# Matching a wanted minimum direct gap among crystals that contain gallium

Among 13 crystals that contain gallium, one is sought whose minimum direct gap is 0.82 eV, within 0.04 eV. Each candidate is calculated in turn, using PBE+D3 in GPAW. Below, the mean nearest-neighbour distance of each candidate is given. All values stem from earlier calculations.

```
candidate	structure	mean nearest-neighbour distance (Å)
AlGa2As3	P3m1	2.4735
GaS	P6_3/mmc	2.3604
GaInP2	P-4m2	2.4430
GaSe	P6_3mc	2.4703
AlGa2InP4	P-4m2	2.4075
Ga4SbAs2P	I-42m	2.4522
GaN	wurtzite	1.9798
GaAlAs2	P3m1	2.4721
GaAlP2	P-4m2	2.3756
Ga3InP4	P-43m	2.4164
AlGaInP3	P3m1	2.4167
GaInSeS	R3m	2.5128
Ga4Se3S	P3m1	2.4490
```

The choice is guided by earlier results. For crystals that contain gallium, those with a larger mean nearest-neighbour distance mostly show a smaller minimum direct gap.

GaInP2 is the first candidate. Its minimum direct gap is 0.87 eV. The value is too high. So the search moves to a larger mean nearest-neighbour distance. The next candidate is Ga4SbAs2P (2.4522 Å), which gives 0.38 eV. This lies below the target. A crystal with a smaller mean nearest-neighbour distance is tried next: Ga4Se3S, at 2.4490 Å. The result is 0.85 eV. This is the crystal that was looked for. The search ends here.